### Reaching a target mean nearest-neighbour distance in CoNi3B2 (Fmm2) by adjusting the biaxial strain in the (001) plane

The question here is at which biaxial strain in the (001) plane the mean nearest-neighbour distance of CoNi3B2 (Fmm2) reaches 2.1258 Å, within 0.0006 Å. We answer it with SevenNet-l3i5 calculations in SevenNet 0.13.0. The available settings are limited to -0.75, 0, +0.75 and +1.5 %.

Our first try is at 0 %, which gives 2.1231 Å. Our current value is too low, and stretching a crystal usually moves its atoms apart. The search therefore moves to +1.5 %, which gives 2.1283 Å. Drawing a straight line through the last two results, we expect the target near +0.78 %. We take the closest available setting, +0.75 %, and get 2.1257 Å. The result falls within the tolerance, so the search is finished after three runs.

To close this part, the table below shows each of the runs in turn, in the order they were made.

```
strain (%)  mean nearest-neighbour distance (Å)
0                                        2.1231
1.5                                      2.1283
0.75                                     2.1257
```